## Locating the strain along [100] under uniaxial stress at which Ta2Nb2CN3 (Cm) attains a prescribed density

Calculations with PBEsol in VASP are used to determine the strain along [100] under uniaxial stress at which Ta2Nb2CN3 (Cm) attains a density of 12.01 g/cm³, to within 0.01 g/cm³. Only the settings -3, -2, -1 and 0 % are open to calculation, which means that the value in question has to be located within this fixed set.

The first run, at 0 %, gives 11.84 g/cm³. It is known that stretching a crystal usually lowers its density. With the current value too low, this fixes the side on which the search must continue, and the run with −2 % returned 11.96 g/cm³. Taking the last two results as lying on a straight line gives an estimate of about −2.8 % for the target. The closest setting available is −3 %, where the calculation gives 12.01 g/cm³. That is close enough to 12.01 g/cm³, so no further run is needed.

Taken together, the runs form the sequence set out in the following table.

```
strain (%)	density (g/cm³)
0	11.84
-2	11.96
-3	12.01
```